### Biaxial strain in the (001) plane as a control on the maximum atomic spin moment of Ba2RuPbO6 (P4/mmm)

Using PBEsol in GPAW, we searched for the biaxial strain in the (001) plane giving a maximum atomic spin moment of 1.632 μB for Ba2RuPbO6 (P4/mmm), to within 0.070 μB. The search was limited to the settings for which runs were possible, namely -2.4, 0, +1.2 and +2.4 %.

At 0 %, the first result was 1.843 μB. The value was above the target, and the direction was not yet known, so we tried +1.2 % next. This gave 1.891 μB. The last step went the wrong way, so the next run was at -2.4 %, on the other side. It gave 1.486 μB. Between the neighbouring settings -2.4 % and 0 % the result passed the target of 1.632 μB, but both values were outside the tolerance. We therefore recorded -2.4 %, whose value of 1.486 μB was closest, and noted that a straight line between the two results reached the target at about -1.4 %.